Finding a wanted band gap among crystals that contain scandium

Among 10 crystals that contain scandium, one with a band gap of 6.2 eV is sought. The tolerance is 0.1 eV. Candidates are calculated one after the other with LDA in ABINIT 10.8.3. All structures had first been relaxed with PBEsol.

The mean atomic mass needs no calculation here. The known values are listed below.

```
candidate  structure  mean atomic mass (u)
ScInSi2O7         C2                  29.8
ScF3            R-3c                  25.5
ScBiO3           R3c                  60.4
Sc3InN         Pm-3m                  52.7
Sc3AlC         Pm-3m                  34.8
ScAg       CsCl type                  76.4
ScNbO4          Cmmm                  33.6
Y6ScGaN8        C2/m                  47.5
YSc2N3          Immm                  36.8
ScAu       CsCl type                 121.0
```

The candidates are crystals that contain scandium. For such crystals that contain scandium, earlier results link a higher mean atomic mass with a smaller band gap in most cases. The choice relies on this link.

The opening candidate is Y6ScGaN8, with a result of 0.2 eV.

The result is below the target. So a crystal with a lower mean atomic mass comes next: ScF3, at 25.5 u. It yields 6.2 eV.

The match is found. The search ends here, after two runs.